**Finding the biaxial strain in the (0001) plane that gives Li8HfO6 (R-3) a target mean nearest-neighbour distance**

Which biaxial strain in the (0001) plane gives Li8HfO6 (R-3) a mean nearest-neighbour distance of 1.924 Å, to within 0.003 Å? Runs with MACE-MPA-0+D3(BJ) in MACE settle the question. For this task, you pick your runs from -1.5, 0, +1.5 and +3 % and from nothing else.

A first calculation at +3 % gives 1.966 Å. So far the result is too high. We know that stretching a crystal usually moves its atoms apart. This tells us which side to search, and the next run uses +1.5 %, which gives 1.946 Å. Drawing a straight line through the last two results puts the target near -0.1 %. The run at 0 %, the nearest setting, gives 1.926 Å. That meets the target within the tolerance. The search ends here, after three runs.